Finding the share of B replaced by C at which MgTiB4 (P6/mmm) reaches a chosen density of states near the Fermi level

We want to find the share of B replaced by C at which MgTiB4 (P6/mmm) has a density of states near the Fermi level of 0.159 states/eV per atom, within 0.004 states/eV per atom. The runs are done with PBE, using SIESTA. For the structures themselves we relied on a previous relaxation with LDA. The calculations are limited to a fixed set of settings, namely 0, 2.78, 6.25 and 25 %, and no values in between are available.

Starting at 2.78 %, we find 0.172 states/eV per atom. The result lies above the target, and one run alone does not tell us the direction. At 25 % we get 0.244 states/eV per atom. We moved further from the target with that step. At 0 %, on the opposite side, the result is 0.157 states/eV per atom. The result is close enough to the target of 0.159 states/eV per atom, and no further runs are needed.

The following table gathers the runs from the preceding steps, kept in their original order.

```
share replaced (%)	DOS within 0.4 eV of the Fermi level (states/eV per atom)
2.78	0.172
25	0.244
0	0.157
```